We search 12 films that contain potassium for an electron affinity of 2.259 eV, within 0.100 eV. Each candidate is calculated in turn with r2SCAN in GPAW.

The band gap of each candidate is known from earlier calculations:

```json
[
  {"candidate": "K2Te(111)", "crystal structure": "antifluorite", "film": "9.5 Å", "band gap (eV)": 2.57},
  {"candidate": "CsK2I3(001)", "crystal structure": "–", "film": "12 Å, K at the surface", "band gap (eV)": 4.19},
  {"candidate": "KSbS2(001)", "crystal structure": "C2/c", "film": "11.7 Å", "band gap (eV)": 1.65},
  {"candidate": "KHF2(100)", "crystal structure": "I4/mcm", "film": "5.5 Å", "band gap (eV)": 7.92},
  {"candidate": "KHgSe(001)", "crystal structure": "C2/m", "film": "7.2 Å", "band gap (eV)": 1.23},
  {"candidate": "KSnAs(10-10)", "crystal structure": "P6_3mc", "film": "3.6 Å", "band gap (eV)": 0.70},
  {"candidate": "CsKF2(110)", "crystal structure": "P4/mmm", "film": "11.4 Å", "band gap (eV)": 5.22},
  {"candidate": "KHgAs(11-20)", "crystal structure": "P6_3/mmc", "film": "4.5 Å", "band gap (eV)": 1.40},
  {"candidate": "K2HBrO(100)", "crystal structure": "P2_1/m", "film": "12.6 Å", "band gap (eV)": 4.02},
  {"candidate": "KNaTe(001)", "crystal structure": "Pnma", "film": "18.5 Å", "band gap (eV)": 2.41},
  {"candidate": "KYS2(11-20)", "crystal structure": "R-3m", "film": "6.1 Å", "band gap (eV)": 2.17},
  {"candidate": "RbK2Cl3(010)", "crystal structure": "Immm", "film": "9.5 Å", "band gap (eV)": 5.63}
]
```

Earlier data on films that contain potassium show a trend. A larger band gap mostly comes with a smaller electron affinity.

We start with CsKF2(110), which gives 0.325 eV. The result falls short of the target. We move to KHgSe(001), with a smaller band gap of 1.23 eV, and get 2.238 eV. The result for KHgSe(001), 2.238 eV, lies within tolerance of the target. The search ends here.